Matching a set change in volume per atom among cerium-doped crystals

Target: a change in volume per atom of 2.160 %, within 0.200 %, among 9 cerium-doped crystals. Candidates are run one by one with MACE-MPA-0 in MACE 0.3.16. For each candidate, the distance to the site's neighbours from earlier calculations is as follows.

\begin{tabular}{lrrr}
\hline
candidate & crystal structure & defect & mean distance to neighbours (Å) \\
\hline
Si7Ge5N16 & P1 & Ce-doped, cell of 28 atoms & 2.18 \\
Nb & bcc & Ce-doped, cell of 32 atoms & 2.89 \\
SrTiO3 & I4/mcm & Ce-doped, cell of 40 atoms & 2.17 \\
Al3GaO6 & R3 & Ce-doped, cell of 40 atoms & 2.28 \\
Ge3N4 & P6\_3/m & Ce-doped, cell of 28 atoms & 2.16 \\
Si3N4 & P6\_3/m & Ce-doped, cell of 28 atoms & 2.11 \\
In2O3 & Ia-3 & Ce-doped, cell of 40 atoms & 2.27 \\
Y2O3 & Ia-3 & Ce-doped, cell of 40 atoms & 2.30 \\
Sc2AlInO6 & R3 & Ce-doped, cell of 40 atoms & 2.26 \\
\hline
\end{tabular}

The choice is guided by earlier results for cerium-doped crystals: where the distance to the site's neighbours is larger, the change in volume per atom is mostly smaller. For Ce-doped Ge3N4, the first candidate, the result is 4.981 %. Too high. Next comes Ce-doped Y2O3, with a larger distance to the site's neighbours of 2.30 Å, giving 0.510 %. On a straight line through the last two points, the target lies near a distance to the site's neighbours of 2.25 Å. Ce-doped Sc2AlInO6 (2.26 Å) is nearest and yields 2.291 %. That matches the target of 2.160 %, so this is the crystal sought. The search ends after three runs.